**Which thickness of a hydrogen-capped film with (0001) faces gives Si (P6_3/mmc) the wanted ionisation energy**

Calculations with PBE in Quantum ESPRESSO serve to determine the thickness of a hydrogen-capped film with (0001) faces at which Si (P6_3/mmc) reaches an ionisation energy of 4.65 eV, within 0.01 eV. The accessible settings are limited to 6.3, 9.5, 12.6 and 15.8 Å, and no intermediate values can be run.

The first run, at 12.6 Å, gives 4.58 eV. A second run at 15.8 Å is needed, as the value is too low and one point does not show the direction. It gives 4.53 eV. This moved away from the target, so 9.5 Å, on the other side, is tried next and gives 4.65 eV. This is within the tolerance of the target, and the search ends.

In order of execution, the runs discussed so far are summarized below.

```
thickness (Å)  ionisation energy (eV)
12.6                             4.58
15.8                             4.53
9.5                              4.65
```